### Selecting from films with (110) faces that contain nitrogen by their surface energies

The search concerns 13 films with (110) faces that contain nitrogen, and the goal is a surface energy of 2.07 J/m², within 0.05 J/m². With SevenNet-0 in SevenNet, the candidates are calculated one at a time. For every candidate the mean nearest-neighbour distance is already known from earlier calculations. The table below collects these values.

```
candidate       crystal structure    film  mean nearest-neighbour distance (Å)
ScInN2(110)                P4/mmm  11.4 Å                               2.2402
Hf2TiN3(110)               I4/mmm   8.9 Å                               2.1047
ZrN(110)                rock salt   9.6 Å                               2.2097
Nb5CN4(110)                  I4/m  19.7 Å                               2.1322
Y2Sc2InN5(110)             I4/mmm   4.8 Å                               2.2111
Sc2InN3(110)               I4/mmm   6.8 Å                               2.2341
YInN2(110)                 P4/mmm   4.8 Å                               2.3499
TiMoN(110)                 I4_1md   4.4 Å                               2.0082
YSc2In2N5(110)               C2/m   9.4 Å                               2.1587
Si2N2O(110)                Cmc2_1   9.4 Å                               1.6619
Zr2HfCN2(110)                I4mm   4.6 Å                               2.1705
GdYN2(110)                 P4/mmm   4.9 Å                               2.3315
Nb4CrN5(110)               I4/mmm   8.6 Å                               2.0855
```

Earlier results for films with (110) faces that contain nitrogen show that those with a larger mean nearest-neighbour distance mostly have a lower surface energy. This trend guides the choice of candidates. A first calculation, for Nb5CN4(110), yields a surface energy of 1.00 J/m². The result lies below the target. The next candidate therefore has a smaller mean nearest-neighbour distance, namely TiMoN(110) at 2.0082 Å, and gives 2.06 J/m². This crystal is the one sought, and the search ends after two runs.